We seek, among 13 crystals that contain zirconium, a crystal with a density of 6.53 g/cm³. A deviation of 0.20 g/cm³ is accepted. Each candidate is calculated separately with PBEsol, using VASP 6.6.1.

Each candidate is listed with its mean atomic mass, which is known beforehand.

\begin{tabular}{lr}
\hline
candidate & mean atomic mass (u) \\
\hline
Zr2Hf3B4N (R3m) & 77.52 \\
BaZrPb6 (P4/mmm) & 183.97 \\
ScZrBC2 (Cmcm) & 34.20 \\
Zr2HfTiO8 (I-42m) & 44.73 \\
Zr2HfTiS8 (P-42m) & 55.44 \\
ZrTi3O8 (I-42m) & 30.23 \\
ZrIn3 (Cu3Au type) & 108.92 \\
BaSrZr2O6 (Imm2) & 50.34 \\
ZrTiAs2 (P-6m2) & 72.23 \\
Zr6CN5 (C2/m) & 52.45 \\
Sr3Zr2HfO9 (Cmmm) & 51.19 \\
ZrGe2SnO8 (Cmmm) & 40.27 \\
Zr3HfSe8 (P4/mmm) & 90.33 \\
\hline
\end{tabular}

The choice is guided by a trend. For crystals that contain zirconium, those with a higher mean atomic mass mostly show a higher density. We begin with Zr2HfTiS8. The result is 4.74 g/cm³. The result lies below the target. We therefore turn to a crystal with a higher mean atomic mass: Zr3HfSe8, at 90.33 u. Its value is 6.55 g/cm³. The search is complete after two runs. This is the crystal sought.